# Matching a target minimum direct gap within crystals of space group P-3 that contain oxygen

A minimum direct gap of 5.06 eV, within 0.06 eV, is sought among 9 crystals of space group P-3 that contain oxygen. The minimum direct gap of each candidate is obtained separately from a PBEsol calculation in Quantum ESPRESSO 7.5. What is known beforehand is the mean atomic mass of each candidate, as given below.

| candidate | mean atomic mass (u) |
|---|---|
| BaIn2Si2O8 | 42.39 |
| Mg4Ta2O9 | 40.21 |
| BaGa2Si2O8 | 35.46 |
| BaSc2Si2O8 | 31.65 |
| BaAl2Si2O8 | 28.88 |
| Li14P2N6O3 | 11.65 |
| CsSbP2O8 | 37.05 |
| K2Ge2Pb2O7 | 57.68 |
| K2TeO3 | 42.30 |

For crystals of space group P-3 that contain oxygen, earlier calculations indicate that where the mean atomic mass is higher, the minimum direct gap is mostly smaller. This trend steers the search. The calculation for BaSc2Si2O8, the first candidate, yields a minimum direct gap of 4.72 eV. The value is too low, which points to a lower mean atomic mass. The next choice, BaAl2Si2O8 at 28.88 u, yields 5.09 eV. The result lies within the allowed deviation from the target, and this crystal ends the search.